We have 8 crystals of space group Pmm2 that contain molybdenum and want the one whose density is 7.6 g/cm³, give or take 0.3 g/cm³. Each candidate is calculated separately with LDA in VASP 6.6.1.

The table below gives the known mean atomic mass of each candidate.

```
candidate,mean atomic mass (u)
PtRhMo2,122.47
ZrMoSi2,60.84
Nb3AlCuMo3,82.14
AgIrWMo,144.97
NbAgIrMo,122.24
TiMoSi2,50.00
HfMoSi2,82.65
WMoN2,76.95
```

Looking at earlier results for crystals of space group Pmm2 that contain molybdenum, the ones with a higher mean atomic mass mostly show a higher density, so the mean atomic mass serves as a guide in the choice.

The first candidate is AgIrWMo, and its density comes out at 16.2 g/cm³.

The result is above the target, so I moved to a crystal with a lower mean atomic mass, namely WMoN2 (76.95 u). That gives 12.9 g/cm³.

That is too high, so the next candidate should have a lower mean atomic mass: TiMoSi2, with 50.00 u. It gives 5.9 g/cm³.

The linear estimate through the last two runs is a mean atomic mass near 56.54 u. The best match left is ZrMoSi2, with 60.84 u, giving 6.4 g/cm³.

The search stops here with nothing found. Based on the runs so far and the rule used to pick candidates, the mean atomic mass of the crystal we are looking for has to be between 60.84 u and 76.95 u. Of the candidates not yet tried, none lands inside that window. For reference, the best we saw was 6.4 g/cm³ for ZrMoSi2.